Looking through crystals of space group P3m1 for the right density

This example shows how to search 10 crystals of space group P3m1 for a density of 3.644 g/cm³, to within 0.200 g/cm³, by calculating the density of one candidate at a time with rVV10 in Quantum ESPRESSO.

The table below lists the mean atomic mass of each candidate, which is already known.

\begin{tabular}{lr}
\hline
candidate & mean atomic mass (u) \\
\hline
Zn2SeS & 60.4 \\
Re2Te3S & 131.2 \\
Sc2Ge2SeS4 & 49.2 \\
MoTeS & 85.2 \\
HgPbS2 & 118.0 \\
ScGeSnSbTe5 & 110.7 \\
W2Te3Se & 138.2 \\
Sn2SeS3 & 68.8 \\
GaInSb2 & 107.0 \\
ScGaGe2Te5 & 99.8 \\
\hline
\end{tabular}

In earlier results for crystals of space group P3m1, the mean atomic mass and the density mostly rise together, with a higher mean atomic mass going with a higher density. This tells us which candidate to pick.

The first candidate is Sn2SeS3. Its density comes out as 4.714 g/cm³.

The result is above the target, so the next candidate should have a lower mean atomic mass. We choose Sc2Ge2SeS4, with 49.2 u, and get 3.733 g/cm³.

This is within the tolerance, so this crystal is the one we were looking for.